Calculations with LDA (VASP) are used to find the pressure that brings the change in volume per atom of AuBiH4 (Cmmm) to -6.473 %, within 0.400 %. Calculations are available only at the following settings: 1.5, 3, 4.5 and 6 GPa.

An initial run at 6 GPa gives -10.180 %. With the first result, obtained at the end of the range, lying below the target, the remaining candidates all lie on one side. 3 GPa follows and yields -6.523 %. The target of -6.473 % is thus reached within tolerance after two runs.